The aim is to find the biaxial strain in the (100) plane at which Zr3Hf2MoN6 (Cm) has a mean nearest-neighbour distance of 2.231 Å, within 0.002 Å. Each run is a PET-OMat-S calculation in UPET. The choice of setting is restricted to -2.25, -1.5, -0.75 and 0 %.

Starting at -2.25 % gives 2.203 Å.

Stretching a crystal usually moves its atoms apart. With the value too low, -0.75 % is the next setting, and it yields 2.231 Å. That meets the target of 2.231 Å. Search complete.